## Tuning the lattice parameter c of CaBe2P2 (P-3m1) through the share of P replaced by As

Which share of P replaced by As puts the lattice parameter c of CaBe2P2 (P-3m1) at 6.7063 Å, allowing 0.0100 Å either way? Runs with PBE in the unnamed code provide the answer. Runs were possible at a fixed set of values, namely 0, 25, 50, 75 and 100 %.

We start at 100 %. The result is 6.8110 Å. The first run sat at one end of the range of settings, and its result came out too high. That leaves settings on one side only. The next run, at 75 %, gives 6.7611 Å.

A straight line through the last two runs reaches the target at about 48 %. The nearest available setting is 50 %, which gives 6.7098 Å. It lies within the tolerance of the target. No further run is needed.

The runs are gathered in the table that follows. Their order matches the order in which they were made.

| share replaced (%) | c (Å) |
|---|---|
| 100 | 6.8110 |
| 75 | 6.7611 |
| 50 | 6.7098 |